Searching films with (10-11) faces for a given surface energy

The search covers 10 films with (10-11) faces. Target: a surface energy of 0.307 J/m², within 0.050 J/m². Each candidate is calculated in turn, with PBE in GPAW 26.7.0. Earlier calculations supply the mean nearest-neighbour distance for each candidate. The table below gives them.

| candidate | crystal structure | film | mean nearest-neighbour distance (Å) |
|---|---|---|---|
| GeO2(10-11) | P3_221 | 10.5 Å | 1.765 |
| ZnSnO3(10-11) | R-3 | 8.9 Å | 2.004 |
| SrAg4As2(10-11) | R-3m | 11.8 Å | 2.714 |
| Sc2O3(10-11) | R-3c | 8.9 Å | 2.000 |
| In2O3(10-11) | R-3c | 9.2 Å | 2.078 |
| LaGa2(10-11) | P6/mmm | 5.7 Å | 2.804 |
| Al2O3(10-11) | R-3c | 6.0 Å | 1.831 |
| In(10-11) | R-3m | 5.8 Å | 3.250 |
| MgSiO3(10-11) | R-3 | 7.9 Å | 1.788 |
| BaCd2As2(10-11) | P-3m1 | 3.5 Å | 2.809 |

For films with (10-11) faces, mean nearest-neighbour distance and surface energy tend to move in opposite directions. Earlier results show a larger mean nearest-neighbour distance mostly paired with a lower surface energy. This steers the choice.

The first candidate is Sc2O3(10-11). Its surface energy comes out at 1.653 J/m².

The value lies above the target. A candidate with a larger mean nearest-neighbour distance is needed. In(10-11), at 3.250 Å, gives 0.305 J/m².

This crystal fits the requirement. No further candidates are needed.